The band gap across crystals that contain barium: looking for a given value

The goal is to find which of 9 crystals that contain barium has a band gap of 0.7 eV, within 0.1 eV. The band gap is calculated with PBEsol in VASP, one candidate at a time. A relaxation with r2SCAN was done first. The calculations here use the resulting structures. The table below shows the known mean atomic mass of each candidate.

```
candidate             structure  mean atomic mass (u)
BaCa2Ti3O9                 Cmmm                    34
BaZrO3         cubic perovskite                    55
Ba3BPO7                  P6_3mc                    47
Ba3Zr2S7                 I4/mmm                    68
Ba2SrSn4PbO12            I4/mmm                    62
Ba3HfTi2O9                 P4mm                    55
BaTi3Pb2O9                 Cmmm                    56
Ba4Sn5PbO15              P4/mmm                    64
BaTiO3         cubic perovskite                    47
```

We use a trend to guide the search. For crystals that contain barium, earlier results link a higher mean atomic mass to a smaller band gap in most cases.

First, BaTiO3 is calculated. The result is 1.7 eV. The last result is above the target. So I looked for a higher mean atomic mass. BaTi3Pb2O9 has a mean atomic mass of 56 u and gives 1.6 eV. This result is too high. So the next candidate should have a higher mean atomic mass. I chose Ba4Sn5PbO15, with a mean atomic mass of 64 u. It gives 0.9 eV. Following a linear estimate, the target should lie at a mean atomic mass of about 66 u. No remaining crystal is closer to this than Ba3Zr2S7, at 68 u. Its result is 0.4 eV. After four runs, no matching crystal was found. The search rule and the earlier results set the expected mean atomic mass between 64 u and 68 u. However, no untried candidate has a mean atomic mass in this interval. The nearest result belongs to Ba4Sn5PbO15, with a value of 0.9 eV.